Calculations with PBE+D3(BJ) in SIESTA 5.4.2 determine which pressure brings the change in volume per atom of KPb2PCl2 (P-6m2) to -8.905 %, within 0.500 %. For this search, runs are limited to 2, 4, 6 and 8 GPa.

The first run, at 8 GPa, gives -15.028 %. The first run used the outermost setting and gave a value that is too low. Only settings on one side remain, so the next run uses 6 GPa. It gives -12.218 %. The last two runs define a straight line that meets the target at about 3.6 GPa. At 4 GPa, the nearest setting available, the result is -8.978 %. This meets the target of -8.905 % within the tolerance, and the search is complete after three runs.